## Searching crystals that contain silver for a chosen density

Among 9 crystals that contain silver, which one has a density of 13.909 g/cm³ (within 0.200 g/cm³)? We compute candidates singly with SCAN in VASP.

We start from the known mean atomic mass of all candidates:

```json
[
  {"candidate": "TaAg (P4/nmm)", "mean atomic mass (u)": 144.4},
  {"candidate": "Ag2PbPBr (Cmmm)", "mean atomic mass (u)": 106.8},
  {"candidate": "AgPd2Sn (F-43m)", "mean atomic mass (u)": 109.9},
  {"candidate": "InAgPb2 (P-6m2)", "mean atomic mass (u)": 159.3},
  {"candidate": "AlAg (P-3m1)", "mean atomic mass (u)": 67.4},
  {"candidate": "InCu2Ag (P-3m1)", "mean atomic mass (u)": 87.4},
  {"candidate": "Li2AgSb (Heusler)", "mean atomic mass (u)": 60.9},
  {"candidate": "YAg (CsCl type)", "mean atomic mass (u)": 98.4},
  {"candidate": "Ag3Au (Fm-3m)", "mean atomic mass (u)": 130.1}
]
```

For crystals that contain silver, earlier results link a higher mean atomic mass mostly to a higher density. We pick candidates with this in mind. InCu2Ag comes first. Its density is 9.157 g/cm³. Since the value is too low, we choose TaAg, with a higher mean atomic mass of 144.4 u, and obtain 13.781 g/cm³. That matches the target 13.909 g/cm³ within the tolerance, and the search stops at this crystal after two runs.